Picking a crystal by its effective electron mass from crystals that contain germanium

I look among 9 crystals that contain germanium for one with an effective electron mass of 0.97 mₑ, within 0.03 mₑ. Each candidate is calculated separately with rev-vdW-DF2 in Quantum ESPRESSO 7.5. The table below lists the band gap of each candidate, taken from earlier calculations.

```
candidate,band gap (eV)
MgSi2GeO6 (R3),3.0
Ge2SeS (P2_1/c),0.9
GeSnO2 (Pmc2_1),0.8
GePbO2 (Pc),1.6
MgGeO2 (Cmc2_1),1.8
GeBiSbTe4 (P2_1/m),0.4
GeSnS4 (P-3m1),0.5
GeSiO3 (R-3),2.9
GeSnCl4 (C2/m),2.3
```

Among crystals that contain germanium, earlier results show that a larger band gap mostly comes with a larger effective electron mass. So I use the band gap to decide which candidate to try. I start with GePbO2. The calculation gives 0.57 mₑ. The result is below the target. I therefore choose GeSiO3, with a larger band gap of 2.9 eV, and get 0.96 mₑ. That fits 0.97 mₑ within the tolerance, and the search ends after two runs.